# Finding the biaxial strain in the (010) plane that gives Ba2SiO4 (Pnma) a chosen mean nearest-neighbour distance

Using rigid-ion Morse in LAMMPS, we search for the biaxial strain in the (010) plane at which the mean nearest-neighbour distance of Ba2SiO4 (Pnma) comes to 1.9034 Å, allowing a deviation of 0.0010 Å. The setting must come from the list -1.5, -0.75, 0, +0.75 and +1.5 %, as these are the only values at which a run is possible.

At 0 %, the starting point, the calculation yields 1.9085 Å.

The value so far is too high. Since stretching a crystal usually moves its atoms apart, the next run moves to -0.75 %, which gives 1.9031 Å. At -0.75 % the result, 1.9031 Å, matches 1.9034 Å within the tolerance. This ends the search.